Which of 11 crystals that contain yttrium has a density of 3.95 g/cm³, within 0.10 g/cm³? We calculate the density with PET-OMat-S in UPET, one candidate at a time.

The following table gives the known mean atomic mass for every candidate.

```
candidate         structure  mean atomic mass (u)
Y2InN3                 Immm                    56
YScN2                  R-3m                    40
YScO3      cubic perovskite                    36
CaY2Te4                P2/m                   104
Y2Sc6CN               Fm-3m                    47
GdY                 WC type                   123
YB3O6                  Ibam                    22
YSc2AlN4               C2/m                    33
Y3ScAl2N6                C2                    37
YTiGe                P4/nmm                    70
YScMn2O6              P-3m1                    34
```

We can use what earlier results tell us about crystals that contain yttrium. In these, the ones with a higher mean atomic mass mostly also have a higher density, and this steers the search.

1. Starting with Y2InN3, we find a density of 6.51 g/cm³.
2. We are too high, which points to a crystal with a lower mean atomic mass. With 22 u, YB3O6 fits, and it gives 3.60 g/cm³.
3. A straight line through the last two results puts the target at a mean atomic mass of about 26 u. Of the candidates left, YSc2AlN4 comes nearest (33 u), and it gives 4.64 g/cm³.

After three runs, we have to stop here. The results and the search rule point to a mean atomic mass somewhere from 22 u to 33 u, and no candidate we have not yet tried lies in that window. The nearest we came was YB3O6's value of 3.60 g/cm³.